## Finding the right biaxial strain in the (001) plane for the minimum direct gap of Al4Bi2O9 (Pbam)

To find the biaxial strain in the (001) plane at which Al4Bi2O9 (Pbam) has a minimum direct gap of 3.14 eV (within 0.01 eV), I did a series of r2SCAN runs with VASP. For the geometries, I used structures that had been relaxed with PBEsol beforehand. The calculations can only be run at -1, 0, +1 and +2 %.

To begin with I did a run at +1 % and got 3.25 eV.

Too high, then, though from one point there's no telling which way to go. I therefore did a second run at -1 %, which came out at 3.14 eV.

That falls within the tolerance, so no further runs were needed.